### Finding the pressure that gives CaHfAl2O6 (R32) a chosen band gap

The task is to find the pressure at which CaHfAl2O6 (R32) has a band gap of 3.894 eV. A result within 0.007 eV counts. We use PBEsol in SIESTA 5.4.2. Keep in mind that we cannot pick any setting we like. Runs exist for 0, 3, 6, 9 and 12 GPa and nothing else.

We begin with a run at 9 GPa. It returns 4.013 eV. We are too high, and one point says nothing about the slope. Next we run at 6 GPa, and get 3.977 eV. A linear estimate from the last two runs puts the target near -0.9 GPa. We take the closest setting we have, 0 GPa. The result is 3.897 eV. That is within the tolerance, so the search ends.

Below, each run appears once, in the order in which it was made.

<table>
<tr><th>pressure (GPa)</th><th>band gap (eV)</th></tr>
<tr><td>9</td><td>4.013</td></tr>
<tr><td>6</td><td>3.977</td></tr>
<tr><td>0</td><td>3.897</td></tr>
</table>